**Selecting a crystal by Debye temperature from a set of crystals of space group C2**

Using PET-OMat-S calculations in UPET 0.3.1, one crystal at a time, we look among 9 crystals of space group C2 for a Debye temperature of 379.2 K, within 10.0 K.

From earlier calculations we have the volume per atom for each candidate. These values are shown below.

| candidate | volume per atom (Å³) |
|---|---|
| In2Cu2Se3S | 24.390 |
| Al6Sb2AsP3 | 24.142 |
| Ti3NbSi4Ge4 | 15.277 |
| AlGaIn2BSb5 | 29.762 |
| W2MoSi4Ge2 | 14.188 |
| ZrTi2TaSi6Ge2 | 15.425 |
| ZrTi2VSi6Ge2 | 14.931 |
| Fe6NiPtB8 | 8.376 |
| ZrTi2NbSi6Ge2 | 15.451 |

For crystals of space group C2, earlier results indicate that volume per atom and Debye temperature mostly run against each other. A larger volume per atom tends to mean a smaller value of Debye temperature, and we let this steer the search.

We start with In2Cu2Se3S, for which the calculation gives 232.1 K.

The value lies below the target, so the next candidate should have a smaller volume per atom. We take ZrTi2NbSi6Ge2, with 15.451 Å³, and obtain 562.4 K.

The value lies above the target, so the next candidate should have a larger volume per atom. We take Al6Sb2AsP3, with 24.142 Å³, and obtain 382.4 K.

The result meets the condition, so this is the crystal sought, found after three runs.